Which of these 11 crystals that contain niobium has an effective hole mass of 1.76 mₑ, within 0.07 mₑ? To answer that, the candidates were calculated one at a time with PBEsol in GPAW. The structures were not relaxed with the same method. That step had been done with PBE beforehand.

Earlier calculations give the band gap for every candidate, listed here:

```
candidate,band gap (eV)
Ta2NbVO10 (Pm),1.5
YNbO4 (P-4m2),1.6
Li2TaNbO6 (Amm2),3.3
ScNbSi2O8 (I-4m2),2.8
Li2NbPS6 (R3),0.9
LiNbS3 (R3c),0.8
NbSbTe5 (Pm),0.5
Li2NbBiO6 (R-3),1.3
Li2TaNbO6 (R-3),2.7
NaLiNbVS6 (R3),0.7
ScNbPb2O6 (Amm2),2.8
```

Among crystals that contain niobium, a larger band gap has mostly gone with a larger effective hole mass in earlier results. I used that to guide the choice.

The search begins with Li2TaNbO6 (Amm2). Its effective hole mass is 3.23 mₑ. The result is above the target. I therefore moved to a crystal with a smaller band gap, namely Ta2NbVO10 (1.5 eV), which gives 2.41 mₑ. This is more than the target, which points toward a smaller band gap. NaLiNbVS6, with 0.7 eV, gives 0.85 mₑ. The last two results, joined by a straight line, reach the target at a band gap near 1.2 eV. Li2NbBiO6 is the nearest remaining candidate, at 1.3 eV, and comes out at 2.16 mₑ. From a linear estimate based on the last two results, a band gap of about 1.1 eV is needed. Among the remaining crystals Li2NbPS6, at 0.9 eV, is nearest to that. It gives 1.30 mₑ. So the search ends here with no hit. It is worth seeing how that conclusion is reached. The results and the guiding rule together say the wanted crystal should have a band gap between 0.9 eV and 1.3 eV, and when I checked the candidates we had not run yet, none of them fell between those values. The closest result was Li2NbBiO6's, at 2.16 mₑ.